Task: find the pressure that gave Mg2Si (antifluorite) a Debye temperature of 583.8 K, to within 2.0 K. The calculations were done with PBEsol in Quantum ESPRESSO 7.5. The available settings were 0, 1.5, 3 and 4.5 GPa, and no calculations were made between or beyond them.

A first run was made at 0 GPa. It gave 571.2 K.

With the first run at the end of the available range and its result too low, every remaining candidate lay on one side. We took 1.5 GPa next and obtained 583.8 K. This fell within the tolerance, so the search was complete after two runs.